**Adjusting share of Se replaced by S to reach a chosen lattice parameter c in AlGaIn2Se6 (R3)**

The aim of this search is to find the share of Se replaced by S at which the lattice parameter c of AlGaIn2Se6 (R3) reaches 17.703 Å, within 0.070 Å. Each setting is checked by a calculation with PBE in GPAW. No runs can be made between the listed settings, which are 0, 33.3, 50, 83.3 and 100 %.

The initial run is made at 100 % and returns 17.351 Å. With the starting setting at the edge of what is available and its result below the target, the search can only proceed in one direction. It moves to 83.3 %, where the calculation returns 17.524 Å.

From the last two points, a linear estimate places the target at roughly 66 %. The run at 50 %, the closest setting on offer, returns 17.876 Å. The search ends without a setting that satisfies the tolerance. Its best result comes from 50 %, at 17.876 Å. Since the target of 17.703 Å falls between the values for the adjacent settings 50 % and 83.3 %, a linear estimate between them puts the matching setting near 66 %.